# Crystals of space group P3m1 that contain phosphorus: selection by isotopically pure lattice thermal conductivity at 300 K

The task is to find which of 11 crystals of space group P3m1 that contain phosphorus has an isotopically pure lattice thermal conductivity at 300 K of 30.0 W/(m K), within 1.0 W/(m K). Single-candidate runs with PBEsol in VASP are used. Values of the Debye temperature from earlier calculations are given for each candidate in the table below.

| candidate | elastic Debye temperature (K) |
|---|---|
| AlGa2As2P | 376.30 |
| SrMg2AsP | 392.55 |
| Al3AsP2 | 469.21 |
| Al2SbP | 356.02 |
| Ga3SbAsP | 310.94 |
| Ga2InP3 | 372.42 |
| AlIn2SbP2 | 269.35 |
| AlInAsP | 322.73 |
| GaInP2 | 345.96 |
| GaAlP2 | 465.87 |
| Al3Ga3AsP5 | 440.50 |

For crystals of space group P3m1 that contain phosphorus, earlier results indicate that the isotopically pure lattice thermal conductivity at 300 K is mostly higher when the Debye temperature is higher. This is used to select candidates.

Starting with Ga3SbAsP gives 18.9 W/(m K). The result is too low. Ga2InP3, with a higher Debye temperature of 372.42 K, follows and gives 38.4 W/(m K). Linear estimate from the last two points: target at a Debye temperature of about 345.94 K. Closest remaining candidate: GaInP2, at 345.96 K. Result: 42.5 W/(m K). The result for GaInP2 moved away from the target, against the rule of thumb. The Debye temperature is therefore not all that counts. The search continues. Since the result exceeds the target, the search turns to AlInAsP, whose Debye temperature is lower, at 322.73 K. Its result is 30.5 W/(m K). This meets the target within the tolerance, and the search among the crystals ends here.